# On the biaxial strain in the (0001) plane required for a given density of LaRu3As2 (P6/mmm)

Calculations with PBEsol, performed in VASP 6.6.1, are used to determine the biaxial strain in the (0001) plane at which LaRu3As2 (P6/mmm) attains a density of 9.50 g/cm³, to within 0.02 g/cm³. The set of settings at which calculations were possible is limited to -1.6, -0.8, 0, +0.8 and +1.6 %.

Calculated at -1.6 %, the value is 9.77 g/cm³.

Given that the present result is too high, and given that stretching a crystal usually lowers its density, the appropriate next setting is -0.8 %. It gives 9.67 g/cm³.

Drawing a straight line through the two most recent results suggests about +0.56 %. The run is therefore made at +0.8 %, the nearest available setting, and yields 9.49 g/cm³.

The target is thus reached within the tolerance, and the search ends here.